Which of 15 crystals that contain silver has a mean nearest-neighbour distance of 1.6300 Å, within 0.0500 Å? The mean nearest-neighbour distance is calculated for one candidate at a time with MACE-MPA-0 in MACE. The following table gives the mean atomic mass, already known, for each candidate.

| candidate | structure | mean atomic mass (u) |
|---|---|---|
| LiAgSiO3 | Pmm2 | 31.8 |
| Ti3Ag2P6TeO24 | R3 | 29.4 |
| Cu2AgPd3Sn2 | Pm | 99.0 |
| Co2AgIr | Pmm2 | 104.5 |
| MgAg | R-3m | 66.1 |
| InAgSn2 | P-6m2 | 115.0 |
| Ni3Ag2 | R-3m | 78.4 |
| Cu2Ag3Pt2 | I4/mmm | 120.1 |
| AlIn5Ag6O12 | P-31m | 60.0 |
| NiCuAg4Sn2 | Pmm2 | 98.9 |
| LiTi2Ag | P4mm | 52.6 |
| In3Ni5AgAu7 | Amm2 | 132.8 |
| Ti6AgIr | Pm-3 | 73.4 |
| Ta2CuAgO6 | R32 | 62.9 |
| AgSn | WC type | 113.3 |

Earlier calculations on crystals that contain silver show mean atomic masses and mean nearest-neighbour distances rising mostly together: a higher mean atomic mass tends to come with a larger mean nearest-neighbour distance. The search relies on this. The first candidate is Cu2AgPd3Sn2, with a mean nearest-neighbour distance of 2.7483 Å. The value is too high. Moving to a lower mean atomic mass, we take Ti3Ag2P6TeO24, whose mean atomic mass is 29.4 u, and obtain 1.6478 Å. With this result, the crystal fits the target of 1.6300 Å, and no further candidates are needed. The search took two runs.